Goal: find the pressure that gives Sn (I4_1/amd) a volume per atom of 26.2 Å³, to within 0.1 Å³. Method: PBEsol in VASP 6.6.1. Only 0, 1.5, 3 and 4.5 GPa can be used as settings.

The first run is at 0 GPa. It gives 26.9 Å³. The value so far is too high. Since pressure lowers the volume per atom, the next setting is 1.5 GPa. It gives 26.2 Å³. The result lies within the tolerance, so the search is over.